Out of 14 crystals that contain tungsten, which one has a mean nearest-neighbour distance of 2.7300 Å (within 0.0200 Å)? To find out, we calculated the mean nearest-neighbour distance for the candidates one after the other, using r2SCAN in VASP.

To guide the search, the table shows the known mean atomic mass of each candidate.

```
candidate   structure  mean atomic mass (u)
W3MoO12          Pmmm                    52
TaNbW2S5O3         Cm                    71
NbWSi2           R-3m                    83
NbAlRhW          P4mm                   102
TaW5             Cmmm                   183
ZrWSi           P-62m                   101
Ti2Cu5AgW2       P4mm                    89
WMo2N3          P-3m1                    70
BaCaWPbO6         I-4                    66
TaW3             Ama2                   183
WMoS4            Cmmm                    68
W7Mo            P-4m2                   173
TiTaWMo          Pmmn                   127
VW3Si8           Immm                    69
```

For crystals that contain tungsten, a higher mean atomic mass usually goes along with a larger mean nearest-neighbour distance, based on earlier results. This helped us choose the next candidate.

For NbWSi2, our first candidate, we get a mean nearest-neighbour distance of 2.5159 Å. That falls short of the target. Moving to a higher mean atomic mass, we tried TiTaWMo at 127 u, which gives 2.7112 Å. That is close enough, so this is the one.